### Choosing the strain along a shortest lattice vector under uniaxial stress that gives TiBr2 (single layer) a target band gap

We search for the strain along a shortest lattice vector under uniaxial stress that gives TiBr2 (single layer) a band gap of 0.42 eV within 0.01 eV. The band gap is calculated with r2SCAN+rVV10 in VASP. Only the settings -1.2, 0, +1.2 and +2.4 % are available for calculation.

The search starts at 0 %, which gives 0.36 eV. This is below the target. Since one run gives no direction, a second is made at +1.2 %. The result is 0.29 eV.

A linear estimate gives about -1.0 %. The nearest setting that can be used is -1.2 %. It gives 0.42 eV. The target is met within the tolerance. The search ends with this run.

The following table gives every run described above, in the order of execution.

```
strain (%)  band gap (eV)
0                    0.36
1.2                  0.29
-1.2                 0.42
```